### Biaxial strain in the (0001) plane as a control on the strain normal to the plane of Mn3TeO6 (R-3)

The study seeks the biaxial strain in the (0001) plane at which Mn3TeO6 (R-3) has a strain normal to the plane of 1.10 %, within 0.20 %. We run MACE-MPA-0 in MACE to find it. Runs are available at -2, -1, +1 and +2 % and at no other setting.

The first run, at +2 %, gives -2.12 %.

The value so far is too low. Since a crystal that is stretched in a plane usually gets thinner across it, the search moves to +1 %, which gives -1.06 %.

The last two runs define a straight line that hits the target at about -1.0 %. We calculate at the nearest available setting, -1 %, which gives 1.08 %.

With this the search reaches 1.10 % within the tolerance and stops.